### Finding the strain along [111] under uniaxial stress that gives GaAs (zinc blende) a chosen density

In this part I wanted to find out at which strain along [111] under uniaxial stress the density of GaAs (zinc blende) reaches 5.22 g/cm³, within 0.01 g/cm³. To answer this I ran calculations with PBEsol in GPAW 26.7.0. My calculations are limited to the settings -1, 0, +1 and +2 %.

The first calculation was at −1 %, and the result was 5.25 g/cm³. Because stretching a crystal usually lowers its density, and my value was too high, I tried +1 % next and obtained 5.18 g/cm³. A linear estimate from the last two runs put the target at about −0.1 %. I could not use that value exactly, so I ran 0 % instead and obtained 5.22 g/cm³. Since this lies within the tolerance, I took it as the final result and stopped.